Following the band gap of Ag3AsO3 (R3c) as the biaxial strain in the (0001) plane changes, up to the target value

Here the task is to find which biaxial strain in the (0001) plane gives Ag3AsO3 (R3c) a band gap of 2.140 eV, within 0.004 eV, and r2SCAN calculations in GPAW do the work. What we have to work with is a fixed set of settings, namely -0.75, 0, +0.75 and +1.5 %.

We start at 0 %, which gives 2.082 eV. The value falls short, and with only one point we don't know which way to go. A second run at +1.5 % gives 2.138 eV. That is close enough, and with two runs made the search is finished.